## W (bcc): thickness of a film with (001) faces needed for a given density of states near the Fermi level

Goal: find the thickness of a film with (001) faces at which the density of states near the Fermi level of W (bcc) reaches 1.207 states/eV per atom, within 0.010 states/eV per atom. Calculated with PW91 in FLEUR MaX-R8.1. Structures were relaxed beforehand with a different method, PBEsol. The available settings are 4.7, 6.3, 7.9 and 9.5 Å. Nothing in between can be run.

Started at 4.7 Å. Result: 1.767 states/eV per atom. The value from the first run was too high. That run was already at an end of the available settings. So the search moves to the one side left. Next is 6.3 Å, with 1.201 states/eV per atom. This is within the tolerance of the target. The search ends.